Determination of the biaxial strain in the (010) plane that gives Na2CaSnO4 (C2/m) the required volume per atom

The aim is to find the biaxial strain in the (010) plane at which the volume per atom of Na2CaSnO4 (C2/m) reaches 12.77 Å³, within 0.03 Å³. This is determined by calculations with PET-OMAD-S in UPET 0.3.1. Calculations are available only at the following settings: -1.6, -0.8, 0, +0.8 and +1.6 %.

A first calculation is carried out at +0.8 %. It gives 12.92 Å³.

With the value too high, the relation that stretching a crystal usually gives it more volume determines the side on which to continue. The run at 0 % returns 12.75 Å³.

This result is within the tolerance, and the search ends after two runs.

By interpolation between the runs, exactly 12.77 Å³ corresponds to a setting of approximately +0.094 %.